A value of the biaxial strain in the (0001) plane is looked for at which the mean nearest-neighbour distance of TaWSe2S2 (P3m1) lies within 0.002 Å of 2.491 Å. The calculations are done in VASP with r2SCAN+D3(BJ). For this question, the settings at which runs can be carried out are -1.2, 0, +1.2 and +2.4 %, and no others.

At 0 %, the first run gives 2.478 Å. So far the result is too low. It is known that stretching a crystal usually moves its atoms apart. Accordingly, +1.2 % is tried next, and 2.488 Å is obtained. The target has not yet been reached, although the last step went the right way. A run further on, at +2.4 %, gives 2.497 Å. No available setting gives a result within the tolerance. The target, 2.491 Å, falls between the results of +1.2 % and +2.4 %, which are adjacent settings. Of these, +1.2 % comes closest, with 2.488 Å. If a straight line is drawn between the two results, it meets the target at roughly +1.6 %.